This section seeks, among 10 crystals that contain arsenic, a crystal whose band gap equals 0.853 eV to within 0.040 eV, with each candidate calculated in turn using WC as implemented in Elk 10.4.9. The calculations start from crystal structures that had already been relaxed with r2SCAN.

The mean atomic mass of each candidate is already known and is listed in the table below.

| candidate | structure | mean atomic mass (u) |
|---|---|---|
| AlInAs2 | P3m1 | 72.91 |
| Al2AgAsSe2 | I-4m2 | 65.78 |
| BAs | zinc blende | 42.87 |
| In2AsP | P-4m2 | 83.88 |
| Al3AgAs2Se2 | P-4m2 | 62.08 |
| Al3Sb2As | I-4m2 | 66.56 |
| Y4AsPSe3 | P-6m2 | 77.60 |
| NbMoAs4 | Cm | 81.42 |
| AlInAsP | P3m1 | 61.92 |
| GaAs | wurtzite | 72.32 |

Among crystals that contain arsenic, a higher mean atomic mass has mostly gone together with a smaller band gap in earlier results, which provides a guide for the search.

The first crystal calculated is BAs, which gives 1.105 eV. Because the value exceeds the target, AlInAsP is tried next, since its mean atomic mass of 61.92 u is higher. It returns 1.087 eV. With the value too high, the next choice is Al3Sb2As, which has a higher mean atomic mass of 66.56 u and gives 0.857 eV. It follows that this is the crystal being looked for, found after three runs.